This section seeks the biaxial strain in the (001) plane at which BaSe (rock salt) attains a volume per atom of 35.120 Å³, to within 0.070 Å³, using PBEsol as implemented in VASP 6.6.1. Calculations are available only at -0.75, 0, +0.75 and +1.5 %, so the answer can be given only in terms of these settings.

The first run, at +1.5 %, gives 36.514 Å³. It is established that stretching a crystal usually gives it more volume. As the value found up to this point is too high, the search continued at +0.75 %, where the calculation gave 36.050 Å³. The last two runs, joined by a straight line, suggest that the target lies at about -0.75 %. The next run therefore uses -0.75 %, the nearest setting available, and gives 35.131 Å³. This lies within the tolerance of the target, and the search therefore ends here.

Taken together, the runs of this section appear in the following table in chronological order.

```
strain (%),volume per atom (Å³)
1.5,36.514
0.75,36.050
-0.75,35.131
```